The biaxial strain in the (0001) plane at which the density of Zn7Se3S4 (R3m) attains 4.72 g/cm³, to within 0.01 g/cm³, is to be determined. For this purpose, calculations are carried out with r2SCAN using VASP. The settings open to calculation are restricted to -0.8, 0, +0.8 and +1.6 %.

The starting point is 0 %, for which 4.67 g/cm³ is found. Because the current result is too low and stretching a crystal usually lowers its density, the search proceeds to −0.8 %. The value found there is 4.73 g/cm³. The tolerance is thereby met, and no further runs are needed. The setting at which exactly 4.72 g/cm³ would be reached is estimated by interpolation between the runs as about −0.667 %.